At which strain along [110] under uniaxial stress does the mean nearest-neighbour distance of Ti3AlB (Pm-3m) come to 2.299 Å, within 0.002 Å? Calculations with PBE, run in Quantum ESPRESSO, are used to find out. The settings open to calculation are limited to -3.6, -2.4, -1.2 and 0 %.

A first run at 0 % yields 2.311 Å.
At this stage the result is too high. It is known that stretching a crystal usually moves its atoms apart, so the search moved to -1.2 %, which gave 2.300 Å.
This lies within the tolerance, so the search ends here.